Using PBE in the unnamed code, we look for the isotropic strain at which BP (zinc blende) reaches a volume per atom of 12.7 Å³, allowing a deviation of 0.1 Å³. We cannot choose the setting freely, because runs are possible only at -4.73, 0, +2.52 and +3.28 %.

The first run, at 0 %, gives 11.8 Å³. As a stretched lattice has more volume per atom, and the present value is too low, the search moves towards +3.28 %. With this setting we obtain 13.0 Å³. From a straight line through the two latest points, the target should lie near +2.46 %. The closest setting available, +2.52 %, yields 12.7 Å³. With this value inside the tolerance, the search is complete after three runs.